Among 12 crystals of space group Cm, a crystal with a mean nearest-neighbour distance of 2.5645 Å ± 0.0300 Å is sought. Candidates are calculated one by one with PBEsol in VASP 6.6.1.

Known mean atomic mass of the candidates:

\begin{tabular}{lr}
\hline
candidate & mean atomic mass (u) \\
\hline
Zn6Se5S & 68 \\
In3AsP2 & 80 \\
Al4GaB3P8 & 29 \\
In6SbAs3P2 & 91 \\
YAl3PN3 & 30 \\
LiCu2Ag2Cl5 & 53 \\
VSi5SnC5 & 31 \\
Al3Ga5N8 & 34 \\
In2CuAg9Sn4 & 109 \\
Zr2WMoN4 & 65 \\
AlGa3InSb4As & 91 \\
La3ScO6 & 56 \\
\hline
\end{tabular}

For crystals of space group Cm, earlier results indicate that the mean nearest-neighbour distance is mostly larger when the mean atomic mass is higher. This is used to select candidates.

Zr2WMoN4 is taken first. Result: 2.1857 Å.

The value is below the target. The next candidate, In6SbAs3P2, has a higher mean atomic mass (91 u) and gives 2.5985 Å.

Since the result exceeds the target, the search turns to In3AsP2, whose mean atomic mass is lower, at 80 u. Its result is 2.5596 Å.

This is within the tolerance of the target, so this crystal is the one sought.